Finding the biaxial strain in the (0001) plane that gives Si3Ge3N8 (R3) a set band gap

Which biaxial strain in the (0001) plane gives Si3Ge3N8 (R3) a band gap of 2.71 eV, within 0.02 eV? Runs with PBE in Quantum ESPRESSO 7.5 settle it. No setting other than -1, -0.5, 0, +0.5 and +1 % can be run.

Starting point: -1 %, giving 2.96 eV.

Since the first run, at an extreme setting, came out too high, the search can only move in one direction. -0.5 % is next and yields 2.91 eV.

From a straight line through the last two points, the target lies at about +1.50 %. At +1 %, the nearest available setting, the run gives 2.58 eV.

The linear estimate from the last two runs is about +0.41 %, so the next run is at +0.5 %, the closest available setting: 2.71 eV.

That meets the target 2.71 eV within the tolerance. Search complete after four runs.